We look for the share of Zn replaced by Mg that brings the mean nearest-neighbour distance of ZnO (rock salt) to 2.1182 Å (tolerance 0.0020 Å), calculating with r2SCAN in VASP. Runs are restricted to 0, 25, 50 and 75 %, and no other settings can be requested.

We start at 25 % and obtain 2.1300 Å. The result lies above the target. To find the direction, a second run at 50 % follows, giving 2.1175 Å. This is within the tolerance, so the search ends.